We searched for the thickness of a film with (010) faces that brings the electron affinity of ScAlN2 (Pna2_1) to 1.670 eV within 0.009 eV, using HSE06 in VASP. Relaxation of the structures was done earlier with r2SCAN. No setting other than 3.4, 6.8, 10.3 and 13.7 Å can be run.

The run at 13.7 Å comes first and gives 1.646 eV. Since the first run was already at an end of the range and came out too low, all remaining settings lie on one side. 6.8 Å is next and gives 1.746 eV. The target lies between the results at 6.8 Å and 13.7 Å, so the next run is at 10.3 Å. It gives 1.669 eV. That matches 1.670 eV within tolerance, so the search stops here, after three runs.